Which biaxial strain in the (001) plane gives Si3Ge3SnC (Pm) a volume per atom of 20.868 Å³, within 0.050 Å³? To find out, we ran PBEsol calculations in CP2K at several settings. We were able to run the calculations at 0, +1, +2 and +3 %, and at no other settings.

Starting at 0 %, we obtain 20.288 Å³. With the value too low, the choice of the next setting follows from the fact that stretching a crystal usually gives it more volume. Accordingly, +2 % is tried next, and it yields 20.897 Å³.

This lies within the tolerance, which completes the search. For reference, interpolation between the runs gives about +1.90 % as the setting for exactly 20.868 Å³.